The aim is to identify, among 16 crystals of the NiAs type, a crystal whose maximum zone-centre phonon frequency without LO shift is 198.07 cm⁻¹ within 10.00 cm⁻¹. Candidates are calculated sequentially with PET-OMat-S, using UPET.

Earlier calculations give the following values of mean nearest-neighbour distance for the candidates.

| candidate | mean nearest-neighbour distance (Å) |
|---|---|
| MnSb | 2.743 |
| RhBi | 2.801 |
| CoS | 2.325 |
| MnSe | 2.676 |
| CrSb | 2.743 |
| PdBi | 2.877 |
| HfN | 2.303 |
| InAs | 2.892 |
| CoAg | 2.710 |
| MgS | 2.620 |
| TiSn | 2.817 |
| PtAs | 2.645 |
| TaCu | 2.454 |
| ScTe | 2.962 |
| NiSb | 2.601 |
| PdSn | 2.767 |

Among crystals of the NiAs type, a larger mean nearest-neighbour distance has in earlier results mostly gone with a lower maximum zone-centre phonon frequency without LO shift, and the choice is made accordingly.

The first candidate is TaCu, with a calculated maximum zone-centre phonon frequency without LO shift of 359.91 cm⁻¹. As the result lies above the target, CoAg is chosen next for its larger mean nearest-neighbour distance of 2.710 Å. It yields 214.74 cm⁻¹. The result is too high. The next candidate therefore has a larger mean nearest-neighbour distance: MnSb, at 2.743 Å, which gives 227.40 cm⁻¹. The value for MnSb runs counter to the rule of thumb and moves away from the target. Factors other than the mean nearest-neighbour distance evidently contribute, and further candidates are examined. Since the value exceeds the target, the search moves to a larger mean nearest-neighbour distance and takes RhBi (2.801 Å). Its result is 179.33 cm⁻¹. From the last two results, a linear estimate locates the target at a mean nearest-neighbour distance of about 2.778 Å. PdSn, at 2.767 Å, is the closest candidate left and gives 201.36 cm⁻¹. This lies within the tolerance, which identifies this crystal as the one sought.